At which thickness of a film with (010) faces does the surface energy of FeB4 (Pnnm) come to 4.04 J/m², within 0.01 J/m²? We answer this with PBEsol calculations in GPAW 26.7.0. Calculations are available only at 5.3, 7.9, 10.5 and 13.2 Å.

The first run, at 13.2 Å, gives 3.79 J/m². Because the first run, at the end of the range, produced a value below the target, the search continued on the only side left. The run at 10.5 Å gave 3.82 J/m². Since the last step approached the target without reaching it, we go further, to 5.3 Å, and obtain 4.04 J/m². This result lies within the tolerance, which ends the search after three runs.